**How the pressure sets the volume per atom of SnPbSeS (P-6m2)**

For SnPbSeS (P-6m2), we look for the pressure that brings the volume per atom to 32.19 Å³, allowing a tolerance of 0.20 Å³. Each run is an r2SCAN+rVV10 calculation in VASP 6.6.1. We are restricted here to a fixed set of settings, namely 0, 0.5, 1 and 2 GPa.

The first run, at 0.5 GPa, gives 34.34 Å³.
We know that pressure lowers the volume per atom. With the current value too high, this points to 2 GPa as the next setting, and the run there gives 32.07 Å³.
This is within the tolerance, so the search ends here.
If we interpolate between the runs, the value 32.19 Å³ itself lies at about 1.921 GPa.